We have 10 crystals of space group Pm that contain phosphorus and want one with a Debye temperature of 335 K, give or take 7 K. The Debye temperature is calculated with PET-MAD-S 1.6, using UPET, for one crystal at a time. Earlier calculations provide the volume per atom for all candidates, listed here.

<table>
<tr><th>candidate</th><th>volume per atom (Å³)</th></tr>
<tr><td>GaIn3P4</td><td>24.3</td></tr>
<tr><td>Ru3Mo3P2</td><td>14.3</td></tr>
<tr><td>AlInSbP</td><td>27.3</td></tr>
<tr><td>Al2In2As3P</td><td>24.8</td></tr>
<tr><td>Al5InAs5P</td><td>23.4</td></tr>
<tr><td>Al2Ga2SbAsP2</td><td>23.1</td></tr>
<tr><td>Ag6AsPSe8</td><td>24.7</td></tr>
<tr><td>Ca12As3PN4</td><td>21.2</td></tr>
<tr><td>Al6As5P</td><td>22.5</td></tr>
<tr><td>Ca12AsP3N4</td><td>20.9</td></tr>
</table>

For crystals of space group Pm that contain phosphorus, earlier results give a useful rule: the volume per atom and the Debye temperature mostly move in opposite directions, so a larger volume per atom points to a lower Debye temperature. We let this guide the search.

For Ag6AsPSe8, our first candidate, the calculation gives 167 K.

To bring the result up, we pick a crystal with a smaller volume per atom, namely Ca12As3PN4 at 21.2 Å³. The calculation gives 443 K.

From the last two results, a straight line suggests a volume per atom of roughly 22.6 Å³. Among the candidates still open, Al6As5P is closest with 22.5 Å³. It gives 401 K.

Fitting a straight line through the last two points, we aim for a volume per atom of about 24.5 Å³. That leads us to GaIn3P4 (24.3 Å³), which gives 315 K.

Drawing a straight line through the two latest results, we expect the target at a volume per atom of about 23.9 Å³. We take Al5InAs5P, at 23.4 Å³, and obtain 360 K.

After five runs, the search ends without a match. The results so far, together with the rule that guided the search, place the wanted crystal at a volume per atom between 23.4 Å³ and 24.3 Å³, but none of the untried candidates falls in that range. The closest result was that of GaIn3P4, at 315 K.